This section describes a search: at which share of Al replaced by Ga does the lattice parameter a of AlAs (rock salt) come to 5.369 Å, within 0.004 Å? The calculations were done with PBE, using VASP 6.6.1. Keep in mind that calculations can be run only at 0, 25, 50, 75 and 100 %, so the answer has to be one of these settings.

We start at 50 % and obtain 5.350 Å. The result lies below the target, but a single run says nothing about the direction. A second run at 0 % gives 5.307 Å. A linear estimate from the last two runs puts the target near 72 %. We run at 75 %, the closest setting available, and get 5.372 Å. That is close enough to the target of 5.369 Å, and the search stops after three runs.